## The biaxial strain in the (001) plane at which Ba2TiSnO6 (Fm-3m) reaches a chosen band gap

We look for the biaxial strain in the (001) plane that brings the band gap of Ba2TiSnO6 (Fm-3m) to 2.362 eV, allowing a deviation of 0.020 eV. Each run uses LDA in GPAW 26.7.0. All crystal structures had first been relaxed with PBE, and the calculations start from these. Runs are possible at -2, -1, 0, +1 and +2 % and at no other setting.

Starting at -2 %, we obtain 2.795 eV. Next comes 0 %, which gives 2.601 eV. It is chosen because the first run, made at the extreme setting, gave a value that was too high, so only settings on the opposite side are left to try. The linear estimate from the last two runs is about +2.5 %. The closest setting we can use is +2 %, and there the result is 2.356 eV. The search is therefore complete after three runs, with the result within the tolerance.

Here are all the runs in the sequence in which they were done.

| strain (%) | band gap (eV) |
|---|---|
| -2 | 2.795 |
| 0 | 2.601 |
| 2 | 2.356 |